We search 12 films that contain lanthanum for a surface energy of 1.464 J/m², within 0.060 J/m², calculating one candidate at a time with PET-MAD-S 1.6 in UPET.

For each candidate, the mean nearest-neighbour distance from earlier calculations is given in the table.

<table>
<tr><th>candidate</th><th>crystal structure</th><th>film</th><th>mean nearest-neighbour distance (Å)</th></tr>
<tr><td>LaCuSb2(100)</td><td>P4/nmm</td><td>4.3 Å</td><td>2.769</td></tr>
<tr><td>LaAl3Cu(100)</td><td>I4mm</td><td>8.5 Å</td><td>2.599</td></tr>
<tr><td>LaAu(110)</td><td>CsCl type</td><td>5.3 Å</td><td>3.021</td></tr>
<tr><td>LaB12(001)</td><td>Fm-3m</td><td>7.6 Å</td><td>1.751</td></tr>
<tr><td>LaRh2B2C(100)</td><td>I4/mmm</td><td>3.9 Å</td><td>1.867</td></tr>
<tr><td>LaCu2Si2(100)</td><td>I4/mmm</td><td>8.3 Å</td><td>2.499</td></tr>
<tr><td>LaS(001)</td><td>rock salt</td><td>5.8 Å</td><td>2.915</td></tr>
<tr><td>LaPd2Sb2(100)</td><td>P4/nmm</td><td>9.4 Å</td><td>2.736</td></tr>
<tr><td>La2Au2SnAs(11-20)</td><td>P-6m2</td><td>9.4 Å</td><td>2.807</td></tr>
<tr><td>LaAs2(001)</td><td>P2_1/c</td><td>20.3 Å</td><td>2.667</td></tr>
<tr><td>LaSi(001)</td><td>Pnma</td><td>12.0 Å</td><td>2.787</td></tr>
<tr><td>LaCo2B2(100)</td><td>I4/mmm</td><td>7.1 Å</td><td>2.119</td></tr>
</table>

For films that contain lanthanum, earlier results indicate that the surface energy is mostly lower where the mean nearest-neighbour distance is larger. The choice of candidates follows this.

Starting with LaSi(001), the result is 1.235 J/m². This is too low, so a crystal with a smaller mean nearest-neighbour distance is next: LaAs2(001), with a mean nearest-neighbour distance of 2.667 Å. It gives 0.999 J/m². LaAs2(001) does not follow the expected trend: its result moved away from the target. Other factors besides the mean nearest-neighbour distance matter, and further candidates are calculated. Being below the target, this calls for a smaller mean nearest-neighbour distance. LaCu2Si2(100), at 2.499 Å, gives 1.438 J/m². The crystal matches the target value 1.464 J/m² within the tolerance, which ends the search.